**Matching a required volume per atom within a set of crystals that contain magnesium**

The task is to pick out, from 10 crystals that contain magnesium, a crystal whose volume per atom is 12.835 Å³ within 0.600 Å³. Candidates are run one after another with MACE-MPA-0 in MACE 0.3.16. Before starting, the mean atomic mass of each crystal is available, as follows.

| candidate | mean atomic mass (u) |
|---|---|
| MgZn4CdO6 (P3m1) | 41.2 |
| Mg4CdHgAs4 (Pm) | 71.0 |
| MgTiO3 (R3m) | 24.0 |
| Mg8Te3Se2S3 (Pm) | 52.0 |
| MgRuO3 (Pnma) | 34.7 |
| MgSnPbTe3 (P3m1) | 122.2 |
| MgHfN2 (I-42d) | 57.7 |
| Mg4As2Se (P-6m2) | 46.6 |
| MgCd5Se3S3 (Pm) | 76.6 |
| MgGa6Ir6 (P6/mmm) | 122.8 |

In earlier results for crystals that contain magnesium, a larger volume per atom was mostly found together with a higher mean atomic mass. This steers the choice. Run 1: Mg4CdHgAs4, with a volume per atom of 22.422 Å³. Going to a lower mean atomic mass because the value is too high: MgRuO3, mean atomic mass 34.7 u, result 10.339 Å³. A straight line through the last two results puts the target at a mean atomic mass of about 42.2 u. Nearest of those left is MgZn4CdO6, at 41.2 u, and it gives 13.055 Å³. This is the crystal sought (target 12.835 Å³). Search stopped after three runs.